The target is a mean nearest-neighbour distance of 2.22 Å, within 0.03 Å. There are 9 crystals that contain silicon to choose from. Each is calculated in turn with PET-OMat-S in UPET. The table below gives the mean atomic mass of each candidate, which is already known.

```
candidate	mean atomic mass (u)
Ti3SiC2 (P6_3/mmc)	32.62
Si6SnC7 (I-4m2)	26.52
NbNiSi2Ge2 (C2)	58.84
PdSiGe (I-4m2)	69.05
Ti2TaSiC2 (P-6m2)	54.80
CePd2Si2 (I4/mmm)	81.83
KAlSiO4 (P31c)	22.59
SiGe5P8 (Pm)	45.64
GaAu6Si2 (P-62m)	145.30
```

Earlier results for crystals that contain silicon show a trend. Those with a higher mean atomic mass mostly have a larger mean nearest-neighbour distance. We use this to guide the choice. We start with NbNiSi2Ge2, which gives 2.62 Å. Since the value is too high, we move to a lower mean atomic mass. The candidate is KAlSiO4 (22.59 u), which gives 1.85 Å. A linear estimate from the last two results gives a mean atomic mass of about 40.01 u. The closest remaining candidate is SiGe5P8, at 45.64 u. It gives 2.33 Å. Joining the last two results by a straight line points to a mean atomic mass near 40.36 u. Ti3SiC2 is nearest among those left, with 32.62 u, and gives 2.21 Å. This crystal meets the target. The search took four runs.